Tuning the band gap of GaBO3 (R-3c) through the biaxial strain in the (0001) plane

At which biaxial strain in the (0001) plane does the band gap of GaBO3 (R-3c) come to 6.02 eV, within 0.05 eV? This is answered with calculations using PBE0@PBE in GPAW 26.7.0. The calculations used crystal structures that had been relaxed beforehand with PBE. The choice is limited to -3, -1.5, 0, +1.5 and +3 %, because runs were possible only at these settings.

The first run, at 0 %, gives 6.33 eV.

The value is too high. Since a single run does not show the direction, a second run follows at +3 %, giving 5.69 eV.

A linear estimate based on the last two runs points to about +1.5 %. We therefore run at +1.5 %, the closest available setting, and obtain 6.03 eV.

The difference from the target is within the tolerance, and the search was complete after three runs.

For reference, the runs above are listed in the table below in the order they were performed.

```
strain (%)  band gap (eV)
0                    6.33
3                    5.69
1.5                  6.03
```